# Searching crystals of space group Pmmm for a chosen mean nearest-neighbour distance

This example searches 10 crystals of space group Pmmm for a mean nearest-neighbour distance of 2.650 Å, within 0.030 Å. Using CP2K 2026.2 with LDA, we calculate the candidates one by one.

The table below gives the known mean atomic mass of each candidate.

| candidate | mean atomic mass (u) |
|---|---|
| Cr3AlB4 | 28.28 |
| SiGeSn6O16 | 44.54 |
| AlIn3P4 | 61.92 |
| Si3GeO8 | 23.74 |
| K4BrCl3 | 42.83 |
| ZnCdO2 | 52.45 |
| Mg2Co3Ni3C2 | 42.55 |
| Sn2BrNF4 | 50.92 |
| Al7Co | 30.98 |
| Sn2INF4 | 56.79 |

Since earlier results for crystals of space group Pmmm show that a higher mean atomic mass mostly goes with a larger mean nearest-neighbour distance, we can use the mean atomic mass to guide the choice.

Our first choice is Mg2Co3Ni3C2, and its mean nearest-neighbour distance turns out to be 2.004 Å. As the value falls short of the target, a crystal with a higher mean atomic mass is chosen next. This is AlIn3P4, at 61.92 u, and the result is 2.667 Å. This matches the target within the tolerance, so this crystal is the one we were looking for.